The biaxial strain in the (001) plane is varied until the in-plane stress of MgScS2I (I-4m2) equals 0.75 GPa to within 0.08 GPa. Each run is a calculation with r2SCAN in VASP. The set of admissible settings is restricted to -1.5, -0.75, +0.75 and +1.5 %.

An initial calculation at −0.75 % yields −0.42 GPa. At this stage the result is too low. It is known that more stretching needs more tensile stress. The search therefore moves to +0.75 %, where the calculated value is 0.40 GPa.

A straight line through the last two runs reaches the target at about +1.39 %. The nearest available setting is +1.5 %, which gives 0.77 GPa. This is sufficiently close to 0.75 GPa, and the search concludes at this point.